The question is which of 13 crystals of space group P4_2/mmc has a net spin moment per atom of 2.4 μB, within 0.1 μB. The net spin moment per atom is calculated for one candidate at a time with PBEsol in VASP. Earlier calculations provide the volume per atom for all candidates. These values are collected below.

```
candidate	volume per atom (Å³)
MnNi2Sb	13.83
MnNi2Si	11.19
CoO	9.19
GdPtBi	25.82
MnO	10.86
HfCoNiSi2	13.10
HoPtBi	25.48
MnCoS	13.14
MnInNiAu	15.26
MnPtSb	19.82
FeO	9.72
MnAlCo2	11.16
DyNiSb	21.65
```

Earlier results for crystals of space group P4_2/mmc show that those with a larger volume per atom mostly have a larger net spin moment per atom. This guides the choice of the next candidate.

1. MnNi2Sb is calculated first and gives 1.1 μB.
2. The value lies below the target. Choosing a larger volume per atom, the next candidate is GdPtBi at 25.82 Å³, giving 2.4 μB.

The crystal thus meets the target of 2.4 μB, and no further candidate is examined.